## Determination of the pressure required for a target lattice parameter a in ZnSn3O4 (P4mm)

The aim was to identify the pressure at which ZnSn3O4 (P4mm) has a lattice parameter a of 3.882 Å, within 0.003 Å. To this end, rVV10 calculations were carried out with the unnamed code. The available settings are restricted to 0, 1.5, 3, 4.5 and 6 GPa.

A value of 3.909 Å resulted from the initial run at 0 GPa. The value obtained so far was too high. Since pressure usually shortens the lattice parameters, the search moved to 3 GPa, which gave 3.881 Å. At 3 GPa, the value of 3.881 Å agrees with the target of 3.882 Å, so no further runs were needed beyond these two runs.